Which of the 10 films with (010) faces has an ionisation energy of 5.652 eV, to within 0.060 eV? The ionisation energy is calculated for one candidate at a time with r2SCAN in the unnamed plane-wave code. Before these calculations, all structures had been relaxed with PBEsol. The candidates and their band gap, as found in earlier calculations, are as follows.

```
candidate           crystal structure    film  band gap (eV)
ZrTiPb2O6(010)                   Amm2  12.0 Å          2.838
Sc2GaInN4(010)                 P2_1/m   4.7 Å          0.255
GeSn4Te2S3(010)                   R3m   6.2 Å          0.497
GaInAsP(010)                       Cm  10.2 Å          1.169
Cs3Rb3IBr2Cl3(010)               Cmm2   8.7 Å          4.610
Na2MnCl4(010)                    Pbam  17.6 Å          3.101
Sr3Fe2O5(010)                    Immm   3.8 Å          0.952
SiO2(010)                      Pna2_1  10.6 Å          4.356
Ge2BiSbTe5(010)                    Cm   6.1 Å          0.748
Ga3InSbAs3(010)                    Cm  10.4 Å          0.917
```

In earlier results for films with (010) faces, crystals whose band gap is larger mostly have an ionisation energy that is higher as well. This trend steers the search.

For the first candidate, GaInAsP(010), the result is 5.298 eV.

Since the value is too low, ZrTiPb2O6(010) is tried next because of its larger band gap of 2.838 eV. Its result is 5.681 eV.

With this result inside the tolerance, the crystal sought has been found.